Among 10 crystals of space group R32, we look for a formation energy of -2.64 eV/atom within 0.10 eV/atom. Candidates are run one after another with PW91 in SIESTA 5.4.2.

For each candidate, the mean nearest-neighbour distance from earlier calculations is as follows.

```
candidate  mean nearest-neighbour distance (Å)
CuAu5                                   2.8732
LuSc2BiO6                               2.1276
Mg5In                                   3.1820
Mg5Ag                                   3.0742
ScAlO3                                  1.9753
Mg5Pb                                   3.2147
ScInO3                                  2.1218
Mg5Au                                   3.0374
Au5Sb                                   2.9491
Sc2TiBiO6                               2.0100
```

The choice is guided by earlier results for crystals of space group R32: where the mean nearest-neighbour distance is larger, the formation energy is mostly higher as well.

The first candidate is Mg5Ag, with a formation energy of -0.08 eV/atom. Above target, so we choose a smaller mean nearest-neighbour distance. ScInO3 (2.1218 Å) gives -2.68 eV/atom. Here the search ends, since this is the crystal that was looked for.